Here the pressure is varied until the effective hole mass of Ti2Si3C5 (P3m1) comes to 1.50 mₑ, allowing 0.01 mₑ either way. Each run is an r2SCAN calculation in GPAW 26.7.0. Only the following settings can be run: 0, 2, 4 and 8 GPa.

At 0 GPa the result is 1.55 mₑ.

At an end of the range, the first value was too high. There is nothing further out to try, so the search steps inward to 4 GPa, where the value is 1.46 mₑ.

From a straight line through the two most recent results, the target should be at about 2.2 GPa. The run at 2 GPa, as close as possible to that, gives 1.50 mₑ.

That counts as a match for the target, and the search is finished after three runs.